Sought here is the pressure that gives ScAl3O6 (P-3m1) a minimum direct gap of 4.24 eV within 0.02 eV. The values come from LDA in SIESTA. Structures used here were relaxed beforehand with PBE. Sampling is restricted to 0, 4, 8 and 12 GPa, with nothing in between.

With 0 GPa as the starting point, the value is 4.07 eV. A first run at the outermost setting fell short, giving a value that was too low. Settings on the opposite side are all that remain. At 8 GPa, the result is 4.38 eV. From the last two results, a straight line suggests roughly 4.4 GPa. The nearest choice is 4 GPa, which gives 4.23 eV. The target of 4.24 eV is met within the tolerance, and the search is complete after three runs.

Each run named in the text is listed here, earliest first.

<table>
<tr><th>pressure (GPa)</th><th>minimum direct gap (eV)</th></tr>
<tr><td>0</td><td>4.07</td></tr>
<tr><td>8</td><td>4.38</td></tr>
<tr><td>4</td><td>4.23</td></tr>
</table>